Search among platinum-doped crystals for a crystal with a set change in volume per atom

It is to be found which of 10 platinum-doped crystals reaches a change in volume per atom of −0.6 % to within 0.1 %. For this, PBEsol calculations in VASP are run on one candidate at a time.

Below, the candidates are listed together with their distance to the site's neighbours, known from earlier calculations.

```
candidate	crystal structure	defect	mean distance to neighbours (Å)
Ti3Ir	Pm-3n	Pt-doped, cell of 32 atoms	2.7837
NiSi	P2_13	Pt-doped, cell of 32 atoms	2.4977
CuAuSb2	P-3m1	Pt-doped, cell of 36 atoms	2.7587
NiS2	Pa-3	Pt-doped, cell of 24 atoms	2.4103
Al2NiAgRu	I4mm	Pt-doped, cell of 25 atoms	2.8045
ZrFe2	cubic Laves	Pt-doped, cell of 24 atoms	2.5437
La2FeCoSi2	P-4m2	Pt-doped, cell of 24 atoms	2.4289
LaNi2Ge2	I4/mmm	Pt-doped, cell of 25 atoms	2.5016
KFe2As2	I4/mmm	Pt-doped, cell of 25 atoms	2.5654
Cs2TiCu2Se4	P4_2/mcm	Pt-doped, cell of 36 atoms	2.5033
```

Earlier results for platinum-doped crystals show that those with a larger distance to the site's neighbours mostly have a smaller change in volume per atom. This trend is used to guide the choice of candidates. A first calculation was made for Pt-doped KFe2As2, giving 2.4 %. The last result lies above the target, which points to a crystal with a larger distance to the site's neighbours. Pt-doped Al2NiAgRu, at 2.8045 Å, produces −0.6 %. This crystal is therefore taken to be the one sought, and the search is concluded after two runs.